Targeting a given density within crystals that contain antimony

The question is which of 12 crystals that contain antimony has a density of 4.7 g/cm³, within 0.2 g/cm³. The density is calculated with SevenNet-l3i5 in SevenNet, one candidate at a time.

The table gives the known mean atomic mass of every candidate.

```
candidate,structure,mean atomic mass (u)
Mn3Sb,Cu3Au type,72
Hf2Ta3MnSb2,Pm,150
NiCu2Ag3Sb2,R3m,94
Ga2InSb3,Cmc2_1,103
FeCu2MoSb2,P4mm,87
Ga4SbAsP2,Pmm2,67
Li6SbAsO8,P2,23
Zr5CuSb3,P6_3/mcm,98
Mg6BiSbAs2,Aem2,63
Ga8Sb7As,F-43m,93
AlGa3Sb4,Pmm2,90
Ge2BiSbTe5,P1,124
```

For crystals that contain antimony, earlier results link a higher mean atomic mass with a higher density in most cases, which indicates where to look next.

The search opens with Mn3Sb, at 8.6 g/cm³. With the result above the target, the search moves to a lower mean atomic mass and takes Li6SbAsO8 (23 u), which gives 4.1 g/cm³. This is too low, so a crystal with a higher mean atomic mass is next: Mg6BiSbAs2, with 63 u. It gives 3.8 g/cm³. With Mg6BiSbAs2, the result moved the wrong way, a sign that the mean atomic mass does not determine everything. The search proceeds nonetheless. The next candidate, Ga4SbAsP2, has a higher mean atomic mass of 67 u, chosen because the last result was too low. Its result is 4.7 g/cm³. This crystal is the one sought, which ends the search after four runs.